For ZrO2 (P2_1/c), we search for the biaxial strain in the (001) plane that yields a volume per atom of 11.366 Å³, allowing a deviation of 0.030 Å³. Each trial is a calculation with PET-MAD-S 1.6+D3(BJ) in UPET. In answering it, we can draw only on calculations at -4.5, -3, -1.5 and 0 %, the settings at which runs are possible.

The search opens with a run at 0 %, and the result is 11.692 Å³. The result up to this point is too high. It is known that stretching a crystal usually gives it more volume, so the setting has to be shifted accordingly, and with -1.5 % the calculation gives 11.532 Å³. From the last two points, a straight line hits the target at about -3.1 %. Running at -3 %, as close as the settings allow, yields 11.380 Å³. Since this is within the tolerance, no further runs are needed, and the search ends after three runs.